## Target volume per atom of Cu2ZnSnS4 (I-4): scan over share of S replaced by Se

The task was to find the share of S replaced by Se at which the volume per atom of Cu2ZnSnS4 (I-4) reached 21.3 Å³, within 0.2 Å³. This was answered with calculations using rev-vdW-DF2 in CP2K. Only the settings 0, 25, 50, 75 and 100 % were accessible to the calculations.

At 50 %, the first calculation gave 22.2 Å³. The value was above the target. Since a single run gave no direction, we tried 0 % next, which gave 20.5 Å³. A straight line through the last two runs reached the target at about 24 %. The nearest available setting was 25 %, which gave 21.3 Å³. The search ended at 25 %, where the result of 21.3 Å³ met the target. It had taken three runs.

All runs made so far are collected in the following table in the order they were carried out.

```
share replaced (%)  volume per atom (Å³)
50                                  22.2
0                                   20.5
25                                  21.3
```